## Search over biaxial strain in the (11-20) plane for a target band gap in BaTiO3 (R3m)

This report covers a search for the biaxial strain in the (11-20) plane that gives BaTiO3 (R3m) a band gap of 4.103 eV within 0.020 eV, based on HSE06 calculations in VASP. Structures used here come from an earlier relaxation with r2SCAN. Only -1.6, -0.8, 0, +0.8 and +1.6 % are available as settings for the runs.

The first run, at 0 %, gives 3.977 eV.

This is too low, and the direction is not yet known. A second run at +1.6 % gives 4.100 eV. This agrees with the target within tolerance, which ends the search.